For AlGaAsN (R3m), the aim is a mean nearest-neighbour distance of 2.0579 Å within 0.0009 Å, reached by varying the biaxial strain in the (0001) plane. The runs use PBEsol in VASP. Runs can be carried out at -0.75, 0, +0.75 and +1.5 %, and at no other setting.

A first calculation at -0.75 % yields 2.0551 Å. Physical reasoning fixes the next step. The present value is too low, and stretching a crystal usually moves its atoms apart, so the search continues with +0.75 %, giving 2.0641 Å.

A linear estimate from the last two results places the target near -0.28 %. The closest setting available, 0 %, yields 2.0596 Å. No available setting meets the target within the tolerance. The target of 2.0579 Å lies between the results for the neighbouring settings -0.75 % and 0 %, but neither result is close enough. The nearest is 0 %, with 2.0596 Å, and a linear interpolation between the two reaches the target at about -0.28 %.